### Search among crystals with the rock-salt structure for a target longitudinal speed of sound

The target was a longitudinal speed of sound of 4.8 km/s, within 0.2 km/s, among 13 crystals with the rock-salt structure. Calculations used PET-OMAD-S in UPET 0.3.1, one candidate at a time. Earlier calculations had already given the volume per atom for every candidate. These values are shown in the table.

```
candidate  volume per atom (Å³)
LiCl                       16.2
RbF                        22.1
ScAs                       19.8
CsCl                       40.9
HfP                        17.4
HfAs                       19.2
KF                         18.7
ZrC                        12.7
NiS                        12.6
AgBr                       22.9
SiC                         8.2
HfC                        12.2
LaAs                       28.9
```

For crystals with the rock-salt structure, earlier results indicated that the longitudinal speed of sound was mostly lower when the volume per atom was larger. Candidates were picked on that basis.

The search began with HfC, which gave 5.8 km/s. Since the value exceeded the target, LiCl was chosen for its larger volume per atom of 16.2 Å³. Its result was 5.5 km/s. The last two results, joined by a straight line, pointed to a volume per atom of about 25.5 Å³. Among the remaining crystals, AgBr was closest at 22.9 Å³, giving 3.0 km/s. A straight line through the two latest results set the target near a volume per atom of 18.1 Å³, so KF, at 18.7 Å³, was calculated next. It gave 4.6 km/s. It matched 4.8 km/s within the tolerance, which identified it as the crystal looked for. The search took four runs.